### Search over biaxial strain in the (001) plane for a given minimum direct gap in ZrTiO4 (I-4m2)

For ZrTiO4 (I-4m2), the biaxial strain in the (001) plane that gives a minimum direct gap of 3.025 eV, within 0.010 eV, is sought here with r2SCAN in Quantum ESPRESSO. Structures used here come from an earlier relaxation with PBEsol. The accessible settings are limited to -1, 0, +1 and +2 %, and no intermediate values can be run.

The first run, at 0 %, gives 3.113 eV. The result lies above the target, but one run cannot tell which way to move. At +2 %, the second run gives 3.002 eV. With the target between the values at 0 % and +2 %, the next setting is +1 %, in between. The result is 3.052 eV. The search ends without a match. Settings +1 % and +2 % are neighbours, and their results bracket the target of 3.025 eV, yet both fall outside the tolerance. Of the two, +2 % comes closest at 3.002 eV. Linear interpolation places the target at about +1.5 %.